At which biaxial strain in the (11-20) plane does the mean nearest-neighbour distance of Ge3N4 (P6_3/m) reach 1.8425 Å, within 0.0008 Å? Calculations with r2SCAN in VASP 6.6.1 answer this. Calculations are available only at the following settings: 0, +1, +2 and +3 %.

Our starting point is 0 %, which gives 1.8356 Å. The value so far is too low. Since stretching a crystal usually moves its atoms apart, the next setting should lie on the side this indicates, so we try +1 %. It gives 1.8421 Å. This lies close enough to the target, and we stop here.